### Matching a wanted volume per atom for SrBrF (P4/nmm) by adjusting the strain along [110] under uniaxial stress

Question: at which strain along [110] under uniaxial stress does the volume per atom of SrBrF (P4/nmm) reach 22.806 Å³, within 0.010 Å³? We answer it with calculations using PBE in SIESTA 5.4.2. The available settings are -3, -2, -1 and 0 %. There are no runs at any other setting.

Starting point: -1 %, which gives 22.778 Å³.

Current value: too low. The physics says that stretching a crystal usually gives it more volume, so the next setting is 0 %, and it yields 22.831 Å³. So the target of 22.806 Å³ is bracketed by the neighbours -1 % and 0 %, yet both fall outside the tolerance. That ends the search with no setting found. 0 % is closest, giving 22.831 Å³. On a straight line between the two, the target would sit at about -0.5 %.